### The pressure at which Ca (fcc) reaches a desired electron mean free path at 300 K

This search asks which pressure gives Ca (fcc) an electron mean free path at 300 K of 19 nm, to within 1 nm. Each step is an r2SCAN calculation in the unnamed code. Only the settings 0, 0.5, 1 and 2 GPa are available for calculation.

We start at 0 GPa and obtain 25 nm. No setting lies past the first one, and that first run gives a value that is too high. The search therefore turns to the remaining side and tries 0.5 GPa, which produces 23 nm. That step helped but fell short, and the next run goes further, to 1 GPa, yielding 21 nm. The direction is right, the distance not yet. At 2 GPa, the value is 18 nm. The value falls inside the tolerance around the target, which ends the search after four runs. An interpolation between the runs places exactly 19 nm near 1.667 GPa.